We want to find the biaxial strain in the (010) plane that brings the minimum direct gap of ZnBeTeSe (Pmm2) to 1.594 eV, with a tolerance of 0.040 eV, using r2SCAN calculations in the unnamed plane-wave code. We are restricted to the settings -3, -2, -1 and 0 %, and no other runs can be performed.

We begin at 0 % and obtain 1.931 eV. The first run sat at the very edge of the available settings, and its value came out too high. That leaves only one direction in which to move, so the next run uses -1 %. The result is 1.822 eV. A linear estimate from the last two points puts the target at roughly -3.1 %, so the next run is at -3 %, the nearest setting we can use. It yields 1.500 eV. If the last two results are joined by a straight line, the target falls at about -2.4 %. We calculate at -2 %, the available setting nearest to it, and get 1.678 eV. The target of 1.594 eV falls between the results for -3 % and -2 %, two neighbouring settings, and neither of these results lies within the tolerance. The nearer is -2 %, at 1.678 eV. If the result changed linearly between the two settings, the target would be reached at about -2.5 %.